Goal: find the thickness of a film with (0001) faces at which the minimum direct gap of Sn3N4 (P6_3/m) is 0.46 eV, give or take 0.03 eV. The calculations are done with r2SCAN in the unnamed code. Before these calculations, all structures were relaxed with PBEsol. Only a fixed set of settings is available for runs, namely 3.4, 5.2, 6.9 and 8.6 Å.

At 6.9 Å, the first calculation gives 0.38 eV. The value is too low, but one run does not show the direction. We try 3.4 Å next and get 1.66 eV. We now know the target is somewhere between 3.4 Å and 6.9 Å. A run at 5.2 Å gives 0.46 eV. This is close enough to the target of 0.46 eV, which ends the search after three runs.